Among 10 crystals of the Cu3Au type, I looked for one with a Debye temperature of 313.92 K to within 6.00 K, running rev-vdW-DF2 in VASP on one candidate after the other.

Earlier calculations give the mean nearest-neighbour distance for every candidate, listed below.

\begin{tabular}{lr}
\hline
candidate & mean nearest-neighbour distance (Å) \\
\hline
PtRu3 & 2.7016 \\
YGa3 & 3.0057 \\
LuGa3 & 2.9565 \\
Pd3Pt & 2.7681 \\
Zn3Mo & 2.7174 \\
LiGa3 & 2.8635 \\
NiPt3 & 2.7266 \\
NiPd3 & 2.7044 \\
Cu3Pt & 2.6201 \\
MnPt3 & 2.7600 \\
\hline
\end{tabular}

The choice follows a trend seen in earlier results for crystals of the Cu3Au type: those with a larger mean nearest-neighbour distance mostly have a lower Debye temperature.

1. The first candidate is LiGa3, with a Debye temperature of 240.85 K.
2. The last result lies below the target. Going to a smaller mean nearest-neighbour distance, the choice is Pd3Pt with 2.7681 Å, giving 258.05 K.
3. The result is below the target, so I moved to a crystal with a smaller mean nearest-neighbour distance, namely PtRu3 at 2.7016 Å. It gives 498.79 K.
4. Drawing a straight line through the last two results gives a mean nearest-neighbour distance of roughly 2.7527 Å. The closest remaining match is MnPt3 at 2.7600 Å, with a result of 313.58 K.

That is within the tolerance, so this crystal is the one being looked for.